We want to find the pressure at which GaInO3 (C2/m) has a lattice parameter a of 11.18 Å, give or take 0.01 Å. To find it, we run PBEsol in VASP. Runs exist for 0, 2, 4, 6 and 8 GPa. Those are the only settings we can pick from.

The first run, at 0 GPa, gives 11.23 Å. The value so far is too high. We know that pressure usually shortens the lattice parameters, so the next setting should lie on the side that corrects this. That points to 4 GPa, which gives 11.12 Å.

A straight line through the last two results hits the target at roughly 1.8 GPa. The nearest setting to that is 2 GPa, which gives 11.18 Å. Since this is within the tolerance of the target value, there is no need for another run.